Task: find which of 11 crystals that contain lithium has an effective electron mass of 1.352 mₑ, within 0.020 mₑ. Effective electron mass calculated one candidate at a time with WC in SIESTA 5.4.2. Minimum direct gap for each candidate, from earlier calculations:

```
candidate   structure  minimum direct gap (eV)
Li2HCl           R-3m                      4.0
SrLi4N2      I4_1/amd                      1.2
NaLiBi2O6          R3                      1.0
Cs2LiLuCl6       R-3m                      5.1
CsLi3S2         P-3m1                      2.9
Li2AgF3      P6_3/mcm                      1.9
Li4AsH         I4_1/a                      1.3
LiAlS2           P3m1                      1.4
Li8PbO6           R-3                      2.3
LiInSe2        Pna2_1                      1.7
Li7AgO4          P2/m                      2.4
```

Guide for the search: in earlier results for crystals that contain lithium, effective electron mass mostly rises with minimum direct gap, a larger minimum direct gap going with a larger effective electron mass.

Run 1, Li4AsH: effective electron mass 0.305 mₑ.

Below target, so larger minimum direct gap next: Cs2LiLuCl6, minimum direct gap 5.1 eV, gives 1.342 mₑ.

This crystal fits. No further candidates checked.